Here the goal is a minimum direct gap of 2.80 eV for TiO2 (anatase), to within 0.01 eV, by adjusting the compressive stress along x. I did the calculations with r2SCAN in the unnamed plane-wave code. Keep in mind that I can only compute at -5, 0, 1 and 2 GPa.

My first run was at 2 GPa, which gives 2.89 eV. With the first run placed at one end of the range of settings and its result too high, all remaining candidates lie on a single side. Among them, 0 GPa comes next, and it gives 2.87 eV.

From a linear estimate on the last two runs, the target should be at about -7.0 GPa. I went with -5 GPa, the nearest option, and it gives 2.81 eV. This is close enough to 2.80 eV, so no further runs were needed.

If it helps, all the runs mentioned above are collected below, oldest first.

| stress (GPa) | minimum direct gap (eV) |
|---|---|
| 2 | 2.89 |
| 0 | 2.87 |
| -5 | 2.81 |